## BaSe (rock salt): choosing the strain along [111] under uniaxial stress to reach a target volume per atom

We want to find the strain along [111] under uniaxial stress at which BaSe (rock salt) has a volume per atom of 34.773 Å³, give or take 0.020 Å³. The runs use PBEsol in VASP 6.6.1. Only the settings -3, -2, -1 and 0 % can be computed, and the search is restricted to these values.

The search begins at −2 %, with a result of 34.889 Å³. The result so far is too high, and stretching a crystal usually gives it more volume. On that basis the search continues with −3 %, which returns 34.772 Å³. Since this is within the tolerance, we stop here.